In this exercise we ask at which share of V replaced by Ti the mean nearest-neighbour distance of VWN2 (Imm2) reaches 2.1425 Å, within 0.0010 Å. We answer it with MACE-MPA-0 calculations in MACE. Keep in mind that results can be obtained for 0, 33.3, 66.7 and 100 % only, so those are the settings we can check.

Our first try is at 0 %, and it comes out at 2.1192 Å. We began at one end of the range and got a value below the target. The search can only continue in one direction now. Trying 33.3 % gives 2.1231 Å. Still short of the target after a step in the right direction. We try 66.7 %, further on, and get 2.1297 Å. Since the last change went the right way but not far enough, the next setting is 100 %. It gives 2.1429 Å. That is close enough to the target of 2.1425 Å, and we can stop. If we interpolate between the runs, the value 2.1425 Å itself lies at about 99.0 %.